Screening crystals that contain niobium for a target maximum zone-centre phonon frequency without LO shift

Which of 11 crystals that contain niobium has a maximum zone-centre phonon frequency without LO shift of 723.1 cm⁻¹, within 20.0 cm⁻¹? We calculate the maximum zone-centre phonon frequency without LO shift with HISS in the unnamed code, one candidate at a time.

The following table collects the volume per atom of the candidates, as obtained in earlier calculations.

| candidate | structure | volume per atom (Å³) |
|---|---|---|
| Nb2CoSi2 | Immm | 13.7 |
| NbAu3 | P4/mmm | 17.3 |
| Nb2V | I4/mmm | 16.3 |
| Nb2PtSi2 | Immm | 15.0 |
| TaNbW2 | Heusler | 16.6 |
| NbSe | NiAs type | 17.3 |
| LiNbO2 | P6_3/mmc | 9.4 |
| NbRh3 | Cu3Au type | 14.1 |
| NbN | NiAs type | 10.4 |
| Nb2O5 | C2/m | 13.7 |
| Nb2NiSi2 | Immm | 13.9 |

For crystals that contain niobium, earlier results suggest that the maximum zone-centre phonon frequency without LO shift is mostly lower where the volume per atom is larger. We use this as a guide. The first candidate is NbSe, and its maximum zone-centre phonon frequency without LO shift comes out as 246.7 cm⁻¹. This is too low, so we move to a crystal with a smaller volume per atom: Nb2CoSi2, with 13.7 Å³. It gives 499.8 cm⁻¹. A linear estimate from the last two results places the target near a volume per atom of 10.5 Å³. The nearest remaining candidate is NbN (10.4 Å³), which yields 722.8 cm⁻¹. This crystal therefore meets the target of 723.1 cm⁻¹, and the search is complete.